**Finding the strain along [010] under uniaxial stress that gives Si2GeN4 (P2_1/m) the wanted transverse strain**

We want to find the strain along [010] under uniaxial stress at which Si2GeN4 (P2_1/m) has a transverse strain of 0.164 %, within 0.030 %. The runs are done with PET-OMat-S+D3(BJ) in UPET. Keep in mind that calculations are available only at -1.6, -0.8, +0.8 and +1.6 %, so the answer has to be one of these settings.

The first run, at +1.6 %, gives −0.304 %. So far the result is too low. Recall that a crystal that is stretched in one direction usually shrinks across it. Following that, we try +0.8 % next and obtain −0.152 %. Fitting a straight line to the last two results suggests −0.86 %. Rounding to the nearest available setting, we run −0.8 % and get 0.155 %. This is within the tolerance, so the search stops here.